Which pressure brings the mean nearest-neighbour distance of ZnCd5SeS5 (P3m1) to 2.531 Å within 0.001 Å? Runs with PBE in the unnamed plane-wave code answer this. Calculations exist for 0, 0.5, 1 and 1.5 GPa and for no other settings.

A first calculation at 0 GPa returns 2.539 Å.

Because pressure usually brings the atoms closer together, a result that is too high calls for a move toward 0.5 GPa. That run gives 2.531 Å.

At 0.5 GPa, the value is 2.531 Å, close enough to 2.531 Å. Total: two runs.